## Step by step: reaching a chosen mean nearest-neighbour distance in WP2 (Cmc2_1) by changing the thickness of a film with (010) faces

Using PBEsol in GPAW, we calculate the mean nearest-neighbour distance of WP2 (Cmc2_1) at several settings of the thickness of a film with (010) faces, looking for the one that gives 2.2768 Å within 0.0010 Å. Runs are available at 5.6, 11.1, 16.7 and 22.3 Å and at no other settings.

A first calculation at 5.6 Å yields 2.3019 Å. The value from the first run, made at the end of the range, is too high. The remaining settings all lie on one side, so 11.1 Å comes next. It yields 2.2771 Å. We are now close enough to the target of 2.2768 Å, and the search is complete after two runs.